Target: an elastic constant C12 of 24 GPa within 3 GPa, among 13 crystals that contain cadmium. Each candidate is calculated in turn with PET-OMat-S in UPET 0.3.1.

Known volumes per atom of the candidates, taken from earlier calculations, are listed below.

```json
[
  {"candidate": "CaCd", "structure": "CsCl type", "volume per atom (Å³)": 28.56},
  {"candidate": "Cd2TeSe", "structure": "P-4m2", "volume per atom (Å³)": 33.05},
  {"candidate": "Cd2WGeO6", "structure": "R3", "volume per atom (Å³)": 14.17},
  {"candidate": "Al5Cd2", "structure": "I4/mmm", "volume per atom (Å³)": 18.63},
  {"candidate": "Mg2CdCo3O6", "structure": "P3m1", "volume per atom (Å³)": 10.39},
  {"candidate": "Cd2Fe3Co3C2", "structure": "P4mm", "volume per atom (Å³)": 11.44},
  {"candidate": "Zn3Cd5Se7S", "structure": "R3m", "volume per atom (Å³)": 27.03},
  {"candidate": "YCd4PO4", "structure": "P4/mmm", "volume per atom (Å³)": 17.00},
  {"candidate": "LiInCdNi", "structure": "F-43m", "volume per atom (Å³)": 16.23},
  {"candidate": "CdS", "structure": "zinc blende", "volume per atom (Å³)": 26.15},
  {"candidate": "Mg2Cd4Se3S3", "structure": "P3m1", "volume per atom (Å³)": 26.97},
  {"candidate": "Zn3Cd3TeS5", "structure": "P3m1", "volume per atom (Å³)": 24.49},
  {"candidate": "Cd3CoAgPt3", "structure": "P4mm", "volume per atom (Å³)": 17.06}
]
```

The search is guided by earlier results for crystals that contain cadmium: where the volume per atom is larger, the elastic constant C12 is mostly lower.

Cd2Fe3Co3C2 first. Its elastic constant C12 comes out as 113 GPa. The value is above the target, so the next candidate has a larger volume per atom. This is Cd2TeSe (33.05 Å³), which gives 22 GPa. Close enough to 24 GPa, so this is the crystal sought.